The aim is to find, among 11 antimony-doped crystals, one with a substitution energy of 0.759 eV, give or take 0.100 eV. Candidates are calculated one by one with PBEsol in the unnamed plane-wave code.

The table below shows each candidate's change in volume per atom, as found in earlier calculations.

| candidate | crystal structure | defect | change in volume (%) |
|---|---|---|---|
| Zr2TaNb5N5 | Pmm2 | Sb-doped, cell of 26 atoms | 2.42 |
| Sr5TeSe4 | I4/m | Sb-doped, cell of 40 atoms | 1.13 |
| CdPb3Te4 | R-3m | Sb-doped, cell of 32 atoms | 0.69 |
| Ti3PbO7 | P2_1/m | Sb-doped, cell of 44 atoms | -0.97 |
| MgCu2SiSe4 | Pmn2_1 | Sb-doped, cell of 32 atoms | 1.55 |
| ScInS2 | P6_3/mmc | Sb-doped, cell of 32 atoms | 1.68 |
| Si5Ge6Sn | C2 | Sb-doped, cell of 48 atoms | 0.03 |
| Mn2Ge | P6_3/mmc | Sb-doped, cell of 36 atoms | 1.52 |
| CoCu2SnS4 | I-42m | Sb-doped, cell of 32 atoms | 4.29 |
| Pd2Si | P-62m | Sb-doped, cell of 27 atoms | 2.45 |
| Zn2PN3 | Cmc2_1 | Sb-doped, cell of 36 atoms | 6.55 |

In earlier results for antimony-doped crystals, a higher substitution energy mostly came with a larger change in volume per atom, so the change in volume per atom serves as a guide.

First up is Sb-doped CoCu2SnS4, which gives 1.495 eV. Too high, so the next pick has a smaller change in volume per atom. That is Sb-doped Pd2Si, at 2.45 %, and it comes out at 0.855 eV. That is a match, which ends the search after two runs.